Target: a minimum direct gap of 4.094 eV, give or take 0.100 eV. Candidates: 13 crystals that contain oxygen. Method: PBE0+D3(BJ)-ATM in the unnamed plane-wave code, one crystal per run. The geometries come from an earlier relaxation with r2SCAN, not from the method used for the values.

Each candidate with its mean atomic mass, which we already have:

| candidate | structure | mean atomic mass (u) |
|---|---|---|
| Ba2TaInO6 | P4/mmm | 66.6 |
| Sc3ZnGaCdO8 | R3m | 36.5 |
| Ba2NbInO6 | P4/mmm | 57.8 |
| Zr4GeO10 | Immm | 39.8 |
| Mg4SiSnO8 | F-43m | 26.6 |
| Sc2TaVO8 | I-4 | 37.5 |
| Mg4SiGeO8 | F-43m | 23.3 |
| ZnGaIn3CdO8 | R3m | 51.4 |
| SiGeO4 | P6_3mc | 27.5 |
| HfSiO4 | P6_3mc | 45.1 |
| Zr4TiO10 | Immm | 38.2 |
| TiO2 | P4_2/mnm | 26.6 |
| Mg4TiSiO8 | F-43m | 21.5 |

The choice is guided by earlier results for crystals that contain oxygen, in which a higher mean atomic mass mostly meant a smaller minimum direct gap. Sc2TaVO8 first. Its minimum direct gap is 4.856 eV. Since that is too high, we pick a crystal with a higher mean atomic mass, namely HfSiO4 at 45.1 u. It gives 7.062 eV. HfSiO4 went the wrong way, against the rule of thumb. The mean atomic mass does not decide everything. We continue. Since that is too high, we pick a crystal with a higher mean atomic mass, namely Ba2TaInO6 at 66.6 u. It gives 4.130 eV. This is the crystal that was sought, with a value matching 4.094 eV.